At which pressure does the volume per atom of SiGe (Pmma) come to 21.945 Å³, to within 0.070 Å³? This is answered here by SevenNet-l3i5 calculations using SevenNet. The available settings are restricted to 0, 1.5, 3 and 6 GPa.

The first run, at 3 GPa, gives 21.165 Å³. So far the value is too low. It is known that pressure lowers the volume per atom, and the search is therefore moved to 0 GPa, where 21.908 Å³ results. Agreement with the target within the tolerance is reached, and the search is closed, two runs having been made.